Out of 10 crystals of space group C2 that contain sulfur, which one has a Young's modulus of 50 GPa (within 1 GPa)? To find out, we calculated the Young's modulus for the candidates one after the other, using Stillinger-Weber in LAMMPS 22 Jul 2025.

For each candidate, the volume per atom is known from previous calculations:

```
candidate,volume per atom (Å³)
CdHg5Te2Se2S2,28.7
Hg6TeS5,26.4
Cd6TeS5,26.2
Zn4Te2SeS,24.9
Zn4Hg2Te4SeS,27.6
Zn6Te4SeS,26.0
Cd2HgTeSeS,28.6
Zn2Cd4Te3S3,27.4
Zn6TeSe3S2,22.8
Zn5Te2S3,23.3
```

Earlier results for crystals of space group C2 that contain sulfur show that those with a larger volume per atom mostly have a lower Young's modulus. We used this to guide which candidate to try.

First we calculated Hg6TeS5: 59 GPa. This is higher than we want, so we went to Zn4Hg2Te4SeS, whose volume per atom of 27.6 Å³ is larger. We get 56 GPa. This is too high, so next we tried a crystal with a larger volume per atom: Cd2HgTeSeS, whose volume per atom is 28.6 Å³. It gives 62 GPa. With Cd2HgTeSeS the value moved the wrong way, even though the rule of thumb said otherwise. The volume per atom alone does not settle it, so we went on. A crystal with a larger volume per atom was needed after this high value, and CdHg5Te2Se2S2, at 28.7 Å³, was calculated, giving 50 GPa. This meets the target: CdHg5Te2Se2S2 gives 50 GPa, which is close enough to 50 GPa. We needed four runs in total.